### A target formation energy among crystals that contain bismuth

There are 14 crystals that contain bismuth to choose from. We look for one with a formation energy of -2.22 eV/atom, within 0.08 eV/atom, calculating one candidate at a time with PBEsol in VASP.

The table below lists the volume per atom of each candidate, as known from earlier calculations.

| candidate | structure | volume per atom (Å³) |
|---|---|---|
| BiPO4 | Cmcm | 13.300 |
| RbLiBi2O6 | R32 | 14.005 |
| InAuBi | P4/nmm | 25.820 |
| NaSn2BiO6 | R3 | 13.016 |
| Sr2CaBi2 | P-3m1 | 37.497 |
| Al2GaBiO6 | Pm | 11.294 |
| AgBiSe2 | I4_1/amd | 23.958 |
| Al2BiAs | P-4m2 | 27.101 |
| InAuBi | half-Heusler | 25.964 |
| Au2Bi | cubic Laves | 20.862 |
| In4GeBi2Te | I-42m | 35.044 |
| K4BiPCl12 | R-3m | 27.909 |
| Sr4Bi3Sb4P | I4mm | 33.320 |
| Ga4In4Bi3SbAs4 | R3m | 29.510 |

The choice is guided by a trend seen in earlier results for crystals that contain bismuth. In these, the formation energy is mostly higher where the volume per atom is larger. For Au2Bi, the first candidate, the calculation yields -0.07 eV/atom. The value lies above the target. A smaller volume per atom is called for, and Al2GaBiO6, at 11.294 Å³, gives -2.23 eV/atom. This lies within the tolerance. This crystal is the one that was sought.